Target: a maximum zone-centre phonon frequency without LO shift of 686 cm⁻¹, within 20 cm⁻¹. Candidates: 9 crystals that contain strontium. Method: SevenNet-0 in SevenNet, one calculation per candidate. Here is the bulk modulus for each candidate, taken from earlier calculations.

```
candidate            bulk modulus (GPa)
Sr2GaAuO4 (P4/mmm)                100.5
BaSrRu2O6 (P4/mmm)                141.6
Ba3Na2Sr3 (R3m)                    19.0
SrGdCu10 (P6/mmm)                  96.4
SrHf2PbO6 (Fm-3m)                 166.9
Sr3Hf2NbO9 (P4/mmm)               163.8
SrYbMg4Bi4 (C2/m)                  29.0
Sr2CaO3 (P-3m1)                    85.9
BaSrHfNbO6 (Pmmm)                 156.8
```

Earlier results for crystals that contain strontium show that those with a higher bulk modulus mostly have a higher maximum zone-centre phonon frequency without LO shift, which helps guide the choice.

1. For the first candidate, SrGdCu10, the calculated maximum zone-centre phonon frequency without LO shift is 270 cm⁻¹.
2. Since the value falls short, we turn to Sr3Hf2NbO9, with a higher bulk modulus of 163.8 GPa. The result is 697 cm⁻¹.

That is a match, which ends the search after two runs.